The question was at which strain along [110] under uniaxial stress the longitudinal speed of sound of Ge (diamond) comes to 4.956 km/s, within 0.005 km/s. We answered it with PBEsol calculations in Quantum ESPRESSO. Runs can be performed at -1, 0, +1 and +2 %, and at no other setting.

At 0 %, the first calculation gave 4.995 km/s. The value was too high, but one run cannot show the direction. We therefore ran a second calculation at −1 % and obtained 5.025 km/s. A straight line through the last two runs reaches the target at about +1.3 %. The nearest available setting is +1 %, which gave 4.959 km/s. This meets the tolerance. In total, the search required three runs.

A complete record of the runs, in the order in which they were made, is given in the table below.

| strain (%) | longitudinal speed of sound (km/s) |
|---|---|
| 0 | 4.995 |
| −1 | 5.025 |
| 1 | 4.959 |